Calculations with PBE in VASP were made, one candidate at a time, to find which of 9 crystals with the Heusler structure that contain cadmium reached a product of resistivity and mean free path of 13.10 ×10⁻¹⁶ Ω m², within 0.20 ×10⁻¹⁶ Ω m².

The volume per atom of each candidate was already known from earlier calculations and is listed below.

\begin{tabular}{lr}
\hline
candidate & volume per atom (Å³) \\
\hline
BaSrCd2 & 36.308 \\
Li2CdPb & 20.223 \\
Cd2AgRh & 17.929 \\
Cd2AgAu & 19.413 \\
MgCd2Ag & 20.183 \\
Sr2CdHg & 33.039 \\
MgCdAg2 & 18.941 \\
CdAg2Ge & 19.361 \\
ScCdAg2 & 19.478 \\
\hline
\end{tabular}

The choice was guided by earlier results for crystals with the Heusler structure that contain cadmium, in which a larger volume per atom mostly went with a larger product of resistivity and mean free path.

1. First, MgCdAg2 was calculated, with a result of 9.45 ×10⁻¹⁶ Ω m².
2. To bring the value up, the search moved to a larger volume per atom: Li2CdPb, with 20.223 Å³, gave 11.19 ×10⁻¹⁶ Ω m².
3. The result was too low. A candidate with a larger volume per atom was therefore chosen, Sr2CdHg at 33.039 Å³, and it gave 15.59 ×10⁻¹⁶ Ω m².

The search ended without a match. Based on the results and the rule that guided the search, the wanted crystal should have had a volume per atom between 20.223 Å³ and 33.039 Å³, but none of the untried candidates fell in that range. The closest result was that of Li2CdPb, at 11.19 ×10⁻¹⁶ Ω m².